Calculations with PBE in the unnamed plane-wave code are made one candidate at a time to find which of 13 crystals of space group P6_3/mmc has a density of 8.18 g/cm³, within 0.30 g/cm³. For every candidate, the mean atomic mass is known in advance, as listed here.

```
candidate  mean atomic mass (u)
BaC3                       43.3
GaO                        42.9
PtMo3Ge                   111.1
BaZr2                     106.6
Fe4Pt                      83.7
Mg3Re                      64.8
GaB2                       30.4
VRhBr2                     78.4
CaO                        28.0
AgPdCl3                    64.1
PbSb3                     143.1
Sb3S                       99.3
Cs2Cd                     126.1
```

The choice of candidates follows a trend seen in earlier results for crystals of space group P6_3/mmc, where a higher mean atomic mass mostly goes with a higher density.

The calculation for Sb3S, chosen first, gives a density of 6.55 g/cm³.

The result is too low. The next candidate, Cs2Cd, has a higher mean atomic mass (126.1 u) and gives 2.68 g/cm³.

Contrary to expectation, Cs2Cd gave a result further from the target, so the mean atomic mass is not the sole determinant. The search proceeds. Since the value falls short of the target, a crystal with a higher mean atomic mass is chosen next. This is PbSb3, at 143.1 u, which gives 8.23 g/cm³.

This matches the target within the tolerance, so this crystal is the one sought.